**Reaching a set lattice parameter c in ZnCdPbO3 (P4mm) by adjusting the pressure**

This section searches for the pressure at which ZnCdPbO3 (P4mm) has a lattice parameter c of 11.2928 Å, within 0.0600 Å. The runs use rev-vdW-DF2 in VASP. The data set covers 0, 1.5, 3 and 6 GPa and no intermediate settings.

First, at 0 GPa: 11.7865 Å. It is known that pressure usually shortens the lattice parameters. With the current value too high, the next setting is 1.5 GPa, and it gives 11.3336 Å. Since this lies within the tolerance of the target, no further runs are needed.